# Candidates for a given formation energy from crystals of space group I-4

The goal is to find, among 11 crystals of space group I-4, a crystal with a formation energy of -0.2443 eV/atom. A deviation of 0.0400 eV/atom is accepted. The formation energy of each candidate is computed separately with r2SCAN in VASP.

Earlier calculations give the volume per atom for every candidate. The following table lists them.

```
candidate,volume per atom (Å³)
ZrHfGe2O8,10.4
Mg2VGaP4,22.0
LiSiBS4,18.3
ZnCdSn2As4,26.8
Li2AlGaSe4,23.2
SiSnPb2As4,27.7
AlIn2AsN4,14.1
Cd2GePbAs4,27.6
Al4SeC2S,15.8
BeCdGe2As4,22.5
GaAsS4,24.1
```

The choice of candidates follows a trend seen in earlier results for crystals of space group I-4. In these, a larger volume per atom usually comes with a higher formation energy. The search begins with GaAsS4, which gives a formation energy of -0.3631 eV/atom. This is too low. A crystal with a larger volume per atom is next: ZnCdSn2As4, with 26.8 Å³. It gives -0.2322 eV/atom. This is the crystal that was looked for. No further candidates need to be checked.